The question was at which biaxial strain in the (0001) plane the volume per atom of Mo2Se3S (P3m1) came to 18.3 Å³, within 0.1 Å³. This was answered by PET-OMat-S+D3(BJ) calculations in UPET. The runs were limited to -3, -1.5, 0, +1.5 and +3 %. No other settings were possible.

First run at 0 %: 19.1 Å³. The value so far was too high. Since stretching a crystal usually gives it more volume, the next run used -1.5 %, on the side this pointed to, and gave 18.7 Å³. The last two results, joined by a straight line, put the target near -3.0 %. The next run was at -3 %, the closest available, and gave 18.3 Å³. This result was close enough to the target of 18.3 Å³, within the tolerance, and the search was finished.

The table below records every run, in the order in which it was carried out.

```
strain (%)  volume per atom (Å³)
0                           19.1
-1.5                        18.7
-3                          18.3
```